Determining the biaxial strain in the (0001) plane needed for a given strain normal to the plane of RbFeCl3 (P6_3/mmc)

Here the aim is to adjust the biaxial strain in the (0001) plane until the strain normal to the plane of RbFeCl3 (P6_3/mmc) comes within 0.09 % of 0.61 %. Each run is a calculation with r2SCAN in the unnamed code. Only the settings -2, -1, +1 and +2 % are available for the calculations.

The first run, at +1 %, gives −0.39 %. Our result is too low, and we use what is known to decide the next step. As a crystal that is stretched in a plane usually gets thinner across it, the appropriate setting is −1 %. With it we obtain 0.40 %. If we draw a straight line through the last two runs, it meets the target at roughly −1.5 %. We therefore take the nearest available setting, −2 %, and obtain 0.83 %. The results for −2 % and −1 % bracket the target of 0.61 %, and there is no setting between them. Neither result lies within the tolerance. The best we can report is −1 %, which gives 0.40 %, together with a linear estimate of about −1.5 % for the setting that would meet the target.